CsVBr3 (P6_3/mmc): locating the biaxial strain in the (0001) plane that yields a chosen density

The question is at which biaxial strain in the (0001) plane the density of CsVBr3 (P6_3/mmc) reaches 4.67 g/cm³, within 0.02 g/cm³. Calculations with PET-OMat-S+D3(BJ) in UPET are used to answer it. Only the settings -3, -1.5, 0, +1.5 and +3 % were available for the calculations.

At 0 %, the result was 4.46 g/cm³.

Given that stretching a crystal usually lowers its density, a value that is too low indicates on which side the next setting should lie. Accordingly, -3 % was chosen and gave 4.68 g/cm³.

The target is thus met within the tolerance, and the search concludes.

For a result of exactly 4.67 g/cm³, interpolation between the runs indicates about -2.86 %.